# Setting strain along [010] under uniaxial stress to reach a given density in TiTaNbN3 (Imm2)

Search over strain along [010] under uniaxial stress for TiTaNbN3 (Imm2). Goal: density = 9.71 g/cm³ within 0.01 g/cm³. Runs: PBE, GPAW. Runs are available only at -0.5, 0, +0.5 and +1 %.

The first calculation, at 0 %, gives 9.68 g/cm³. Value so far is too low. Since stretching a crystal usually lowers its density, the next setting is -0.5 %, which gives 9.71 g/cm³. This is within the tolerance around the target of 9.71 g/cm³, so the search ends here after two runs.